### The maximum zone-centre vibration frequency of NbN (NiAs type) as a function of share of Nb replaced by Ta

In this example, runs with PBEsol in the unnamed code are made at different settings of share of Nb replaced by Ta until the maximum zone-centre vibration frequency of NbN (NiAs type) lies within 0.7 cm⁻¹ of 663.7 cm⁻¹. Calculations are available only at the following settings: 0, 16.7, 50, 83.3 and 100 %.

At 100 %, the starting point, the result is 673.8 cm⁻¹. An extreme setting was used first, and the value it produced is above the target. Because no setting lies further out, the search proceeds inward to 83.3 %, which gives 671.1 cm⁻¹. A straight line through the last two points puts the target near 38 %. We run at 50 %, the nearest available setting, and obtain 668.0 cm⁻¹. A straight line through the last two runs reaches the target at about 4 %. The nearest available setting is 0 %, which gives 660.4 cm⁻¹. A linear estimate gives about 22 %. The next run uses the nearest available setting, 16.7 %, and yields 663.4 cm⁻¹. This agrees with the target of 663.7 cm⁻¹ to within the tolerance, which ends the search after five runs.

The following table gives the runs in the sequence in which they were carried out.

| share replaced (%) | max. vibration at Γ (cm⁻¹) |
|---|---|
| 100 | 673.8 |
| 83.3 | 671.1 |
| 50 | 668.0 |
| 0 | 660.4 |
| 16.7 | 663.4 |